Among 12 crystals of space group R3 that contain oxygen, one with a Debye temperature of 388 K within 7 K is sought. CHGNet 0.3.0 calculations in the chgnet package treat one candidate at a time. Known values of mean atomic mass for all candidates:

```
candidate,mean atomic mass (u)
Li2NbBiO6,41.2
Mg2TaMoO6,42.2
TiRu2PbO6,55.3
Sc2TiBiO6,44.3
WSn3Pb3O12,71.2
Sc2FeRuO6,34.3
VIr3O6,72.4
NaTiAgWO6,45.9
Mn2InBiO6,53.0
Ti3WPb3O12,60.1
LaScAlBiO6,51.6
Hf2AgSbO6,68.3
```

Among crystals of space group R3 that contain oxygen, a higher mean atomic mass has mostly gone with a lower Debye temperature in earlier results. The choice of the next candidate relies on this, within crystals of space group R3 that contain oxygen only.

Starting with VIr3O6, the calculated Debye temperature is 286 K. The result falls short of the target. Next is Ti3WPb3O12, whose mean atomic mass is lower at 60.1 u, and it gives 146 K. Contrary to the rule of thumb, Ti3WPb3O12 moves the result away from the target, which shows that the mean atomic mass is not the only factor. The search continues. The next candidate, Sc2FeRuO6, has a lower mean atomic mass of 34.3 u and gives 390 K. This crystal is the one sought, and the search ends after three runs.